This search looks for the share of Si replaced by Nb that brings the lattice parameter a of SiO2 (P4_12_12) to 5.2659 Å, within 0.0100 Å, using HSE06 in the unnamed code. We can run at 0, 6.25, 12.5 and 25 %, nothing in between.

Starting at 12.5 %: 5.1674 Å. The value is below the target. A single run says nothing about direction, so 25 % is tried as well and gives 5.2658 Å. With 5.2658 Å at 25 %, the search ends after two runs.